Among 12 films with (11-20) faces, the workflow searches for one with an ionisation energy of 6.07 eV within 0.10 eV. The ionisation energy is obtained from PBEsol+D3(BJ) calculations in SIESTA, one candidate at a time. The calculations start from structures that were relaxed earlier with PBEsol.

The following table gives the band gap of the candidates, as obtained in earlier calculations.

| candidate | crystal structure | film | band gap (eV) |
|---|---|---|---|
| ZnSiCS(11-20) | R3m | 9.9 Å | 0.98 |
| MgZnCd3Te5(11-20) | R3m | 9.0 Å | 1.87 |
| NaAlO2(11-20) | R-3m | 8.6 Å | 3.17 |
| Ga2AsP(11-20) | R3m | 3.9 Å | 1.71 |
| In5As2P3(11-20) | R3m | 6.3 Å | 0.50 |
| In5Sb3AsP(11-20) | R3m | 4.5 Å | 1.40 |
| KSr2AsI2(11-20) | P-6m2 | 9.0 Å | 0.91 |
| AlIn4As5(11-20) | R3m | 8.5 Å | 1.14 |
| ZnCdTe2(11-20) | R3m | 8.8 Å | 1.84 |
| Zn4HgS5(11-20) | R3m | 7.7 Å | 2.15 |
| K4ZnAs2(11-20) | R-3m | 11.4 Å | 0.61 |
| AlGaO3(11-20) | R3c | 9.8 Å | 2.22 |

For films with (11-20) faces, earlier results indicate that the ionisation energy is mostly higher where the band gap is larger. The search uses this to decide which candidate to try.

The search begins with MgZnCd3Te5(11-20), which gives 5.36 eV. To bring the value up, the next candidate should have a larger band gap. The choice is AlGaO3(11-20), at 2.22 eV, which gives 7.08 eV. By a straight line through the two latest results, the target lies near a band gap of 2.01 eV. So next is Zn4HgS5(11-20), at 2.15 eV: 6.02 eV. This value matches 6.07 eV within the tolerance, so this crystal is the one that was looked for.